### Finding a crystal with a given density among crystals that contain scandium

Suppose we want a crystal with a density of 6.379 g/cm³, give or take 0.090 g/cm³, among 11 crystals that contain scandium. We calculate the density of the candidates one by one with LDA, using CP2K 2026.2. Here are the candidates with their mean atomic mass, which is known in advance.

```
candidate,mean atomic mass (u)
YSc4AlN6 (Cm),31.65
ScInN2 (R3m),46.95
ScGaN2 (P4/mmm),35.67
KScSn2O6 (Amm2),41.75
Sc6AlInN8 (C2/m),32.72
ScAl2InN4 (P-42m),33.72
ScAlB2N4 (P3m1),18.70
Sc2GaInN4 (Cmmm),41.31
Y2ScInN4 (C2/m),49.20
YScN2 (P-4m2),40.47
ScVSi2O8 (I-4m2),23.34
```

Among crystals that contain scandium, earlier results show that the density is mostly higher when the mean atomic mass is higher. This guided which candidate we tried. The first candidate is YSc4AlN6, and its density comes out as 4.795 g/cm³. The result is below the target. Following the rule of thumb, we turn to a higher mean atomic mass and try ScInN2 (46.95 u), which gives 5.372 g/cm³. We need to bring the value up, so the next crystal should have a higher mean atomic mass. We pick Y2ScInN4 (49.20 u) and get 6.401 g/cm³. This is the crystal we were looking for, so the search ends here after three runs.